Target: a Fermi velocity of 3.399 ×10⁵ m/s for HgO (rock salt), with a tolerance of 0.010 ×10⁵ m/s. We vary the pressure and calculate each case with MS2 in VASP. Only 0, 4, 8, 12 and 16 GPa are possible settings for a run here.

The first run, at 8 GPa, gives 3.329 ×10⁵ m/s. That is too low. One run does not tell us which way to go, so we try 0 GPa next and get 3.173 ×10⁵ m/s. From the last two runs, a straight line gives about 11.6 GPa. Closest available is 12 GPa, which gives 3.394 ×10⁵ m/s. That is within the tolerance, so the search stops here.